For Ti8CN3 (C222), the pressure is varied until the lattice parameter c is 5.78 Å within 0.01 Å. Each run is an LDA calculation in VASP 6.6.1. Possible settings: 0, 4, 8 and 12 GPa only.

The first run, at 0 GPa, gives 5.81 Å. Current result too high, and pressure usually shortens the lattice parameters, so the search moves to 8 GPa. Result: 5.75 Å. Drawing a straight line through the last two results puts the target near 4.0 GPa. Next run at 4 GPa, the nearest available, gives 5.78 Å. This is within the tolerance, so the search ends.